How the strain along [001] under uniaxial stress can be chosen to give ZrTiN2 (P2/m) a set volume per atom

We now ask at which strain along [001] under uniaxial stress the volume per atom of ZrTiN2 (P2/m) reaches 10.938 Å³, to within 0.009 Å³, and we answer this with calculations using r2SCAN in the unnamed plane-wave code. We should keep in mind that runs are possible only at -1.2, 0, +1.2 and +2.4 %.

We begin at +1.2 %, where the calculation yields 10.874 Å³.

So far the result is too low. Physics tells us that stretching a crystal usually gives it more volume, and following that hint we move to +2.4 %, where the value comes out at 10.936 Å³.

That falls within the tolerance, so no further runs are needed, and the search is complete after two runs.